**Which pressure gives AlGa3O6 (Cm) the wanted change in volume per atom**

Target: a change in volume per atom of -5.297 % ± 0.200 % for AlGa3O6 (Cm), by adjusting the pressure. Calculations: PBE, Quantum ESPRESSO. Only the settings 2.5, 5, 7.5 and 10 GPa are available for runs.

A first run at 7.5 GPa yields -4.166 %. The value is too high. With a single point the direction is unclear, so we try 2.5 GPa, which gives -1.480 %. A linear estimate from the last two points puts the target near 9.6 GPa. We run at 10 GPa, the closest setting, and get -5.398 %. This meets the target of -5.297 % within tolerance, and the search ends after three runs in total.

Below is the full list of runs described above, in chronological order.

| pressure (GPa) | change in volume (%) |
|---|---|
| 7.5 | -4.166 |
| 2.5 | -1.480 |
| 10 | -5.398 |